## Finding the pressure that gives Al2GaInN4 (P4/mmm) a chosen lattice parameter a

We want to know the pressure at which Al2GaInN4 (P4/mmm) has a lattice parameter a of 3.017 Å, to within 0.001 Å. The runs below were done with PET-MAD-S 1.6 in UPET 0.3.1. Results can be looked up for the settings 0, 2, 4 and 8 GPa, but not for any intermediate setting.

The search begins with a run at 0 GPa. The result is 3.032 Å. We know that pressure usually shortens the lattice parameters. With the value too high, the next run uses 2 GPa and gives 3.024 Å. A linear estimate from the last two runs puts the target near 3.8 GPa. We use the closest available setting, 4 GPa, and get 3.017 Å. The result lies within the tolerance, and no further runs are needed.